Finding the pressure that gives Ba2ZrTiO6 (Fm-3m) the wanted density

At which pressure does the density of Ba2ZrTiO6 (Fm-3m) reach 6.62 g/cm³, within 0.03 g/cm³? We answer this with PBE calculations in CP2K. We can run the calculations only at 0, 5, 10 and 20 GPa.

We begin with 0 GPa, which gives 5.96 g/cm³. So far the result is too low. We know that pressure raises the density, so the next run uses 10 GPa and gives 6.31 g/cm³. Fitting a straight line to the last two runs puts the target near 18.9 GPa. We take 20 GPa, the closest setting, which yields 6.61 g/cm³. We reach the target with 20 GPa, which gives 6.61 g/cm³.

The table gives the full list of runs in the order in which they were made.

| pressure (GPa) | density (g/cm³) |
|---|---|
| 0 | 5.96 |
| 10 | 6.31 |
| 20 | 6.61 |